Finding the biaxial strain in the (111) plane at which MgO (rock salt) has a given density

Exercise: at which biaxial strain in the (111) plane does the density of MgO (rock salt) reach 3.435 g/cm³, within 0.010 g/cm³? We answer this with calculations using PET-OMAD-S in UPET. Only the following settings can be computed: -2.4, -1.2, 0, +1.2 and +2.4 %.

At +1.2 %, the first calculation gives 3.497 g/cm³. We have a value that is too high. It is known that stretching a crystal usually lowers its density. This points to +2.4 % as the next setting. That run gives 3.428 g/cm³. That is within the tolerance, and no further run is needed.